The target is a minimum direct gap of 1.73 eV for MoS2 (R3m), with a tolerance of 0.01 eV. The strain along [11-20] under uniaxial stress is varied between runs, each calculated with r2SCAN+rVV10 in VASP. At settings other than 0, +0.8, +1.6 and +2.4 %, no runs could be done.

The search begins at 0 %, where the result is 1.80 eV.

Since the search began at an end of the range and the result there is too high, only one side of the range is left to examine. The calculation at +1.6 % gives 1.73 eV.

This lies within the tolerance, and the search ends after two runs.